Looking through crystals that contain titanium for the right formation energy

I went looking among 12 crystals that contain titanium for one with a formation energy of -2.007 eV/atom (tolerance 0.100 eV/atom), running VASP with TPSS on one candidate after another.

Earlier calculations give the volume per atom for each candidate, as follows:

```
candidate                 volume per atom (Å³)
TiSnPb2O6 (I4mm)                        13.080
YTiO3 (cubic perovskite)                11.633
TiAlPtW (P4mm)                          15.221
Sr3Ti2SnO9 (P4/mmm)                     12.675
HfTiSiGe (Pm)                           16.468
TiAlPtRu (P4mm)                         14.473
MgTiO3 (R3c)                            10.337
PbTiO3 (P4mm)                           12.474
TiN (rock salt)                          9.573
TiPt3 (Cu3Au type)                      15.130
TiAlAg (P6_3/mmc)                       16.400
TiTaNbN3 (P3m1)                         10.476
```

For crystals that contain titanium, previous results suggest that a larger volume per atom tends to mean a higher formation energy, and I picked candidates accordingly.

The first candidate was TiAlPtW. Its formation energy is -0.437 eV/atom. Too high. Next I took YTiO3, whose volume per atom is smaller (11.633 Å³), and got -3.070 eV/atom. The last two points, on a straight line, suggest a volume per atom of about 13.082 Å³. Among those left, TiSnPb2O6 is nearest with 13.080 Å³. It came out at -1.953 eV/atom. That makes this the crystal I was after, matching -2.007 eV/atom closely enough.